Question: which of 11 crystals of space group P1 that contain phosphorus has a transverse speed of sound of 2.537 km/s, within 0.040 km/s? The transverse speed of sound is calculated for one candidate at a time with PET-OMat-S in UPET 0.3.1. Known values of the mean nearest-neighbour distance, from earlier calculations, are as follows.

```
candidate,mean nearest-neighbour distance (Å)
ZnCdSn2As2P2,2.498
AlGa3In4As4P4,2.476
Al3Ga2In3As2P6,2.431
Al3GaIn4As4P4,2.471
GaIn5As2P4,2.520
Ta3Nb3P2N4,2.275
PtPb3P2,2.555
Al4Sb2AsP,2.492
Al6GaBP8,2.255
Ga4In2As3P3,2.448
AlGa4InAs3P3,2.433
```

Within crystals of space group P1 that contain phosphorus, the mean nearest-neighbour distance and the transverse speed of sound have tended to move in opposite directions: those with a larger mean nearest-neighbour distance mostly have a lower transverse speed of sound. This informs the choice.

First up is Ta3Nb3P2N4, at 3.520 km/s. Too high. Moving to a larger mean nearest-neighbour distance, the next candidate is Al3Ga2In3As2P6 (2.431 Å), which gives 3.079 km/s. With the result too high, the search moves to Al4Sb2AsP, whose mean nearest-neighbour distance is 2.492 Å, a larger value. It yields 3.082 km/s. The result for Al4Sb2AsP moved away from the target, against the rule of thumb, so mean nearest-neighbour distance is not all that counts. The search continues. Next, PtPb3P2, picked for its larger mean nearest-neighbour distance of 2.555 Å because the last value was too high. It returns 1.306 km/s. From the last two results, a linear estimate calls for a mean nearest-neighbour distance of roughly 2.511 Å. Next is GaIn5As2P4, with 2.520 Å, returning 2.548 km/s. That matches the target of 2.537 km/s, and the search ends after five runs.